### Tuning the lattice parameter c of ZrHf2N2 (R3m) by pressure

At which pressure does the lattice parameter c of ZrHf2N2 (R3m) come to 22.9342 Å, within 0.0200 Å? I settle this with PBEsol calculations in ABINIT. The set of settings I can compute is fixed to 0, 2.5, 5 and 10 GPa, and no other setting can be checked.

The first run, at 0 GPa, gives 23.2589 Å. The result so far is too high. Since pressure usually shortens the lattice parameters, I move to 5 GPa, which gives 23.0897 Å. I estimate the target at about 9.6 GPa with a straight line through the previous two runs. Running at 10 GPa, the nearest setting, I obtain 22.9356 Å. This is close enough to 22.9342 Å, so no further run is needed.